Question: which of 9 crystals of four elements has a minimum direct gap of 2.63 eV, within 0.09 eV? The minimum direct gap is calculated for one candidate at a time, with r2SCAN+rVV10 in VASP. Relaxation of the structures was done separately, with rev-vdW-DF2, before the runs listed here. Candidates with their known mean atomic mass:

| candidate | structure | mean atomic mass (u) |
|---|---|---|
| HfSnSeS3 | P3m1 | 78.73 |
| PbAs2Se5C | P3m1 | 84.88 |
| GeSnSeS | Pmn2_1 | 75.59 |
| Mg2CdPbO4 | P4mm | 54.03 |
| ZrZnGe2O5 | P3m1 | 42.43 |
| AlGa2B3N6 | R3 | 23.57 |
| PtSnSe2S2 | P3m1 | 89.31 |
| ScAl3B2N6 | P3m1 | 19.30 |
| PdPtSe3S | P2_1 | 95.08 |

For crystals of four elements, earlier results link a higher mean atomic mass with a smaller minimum direct gap in most cases. Candidates are picked with this in mind. Beginning with GeSnSeS gives 1.28 eV. The result is below target. Next comes ZrZnGe2O5, whose mean atomic mass is lower at 42.43 u, and it gives 0.51 eV. Contrary to the guide, ZrZnGe2O5 gives a result further from the target. The search goes on with the mean atomic mass as a rough pointer only. To bring the value up, ScAl3B2N6 is chosen (mean atomic mass 19.30 u, lower). Result: 3.12 eV. Drawing a straight line through the two latest points gives a mean atomic mass of roughly 23.64 u. AlGa2B3N6, with 23.57 u, is nearest and yields 2.68 eV. It meets the target of 2.63 eV. This is the crystal sought.